We seek the pressure that brings the lattice parameter b of AlGaCu6 (Pmm2) to 5.1015 Å. The tolerance is 0.0070 Å. Calculations use PBEsol in VASP. Calculations are available only at 0, 5, 10 and 15 GPa.

A first run at 0 GPa yields 5.1541 Å.

The value so far is too high. Since pressure usually shortens the lattice parameters, the next run uses 5 GPa. It gives 5.1004 Å. This is within the tolerance of the target, so the search stops.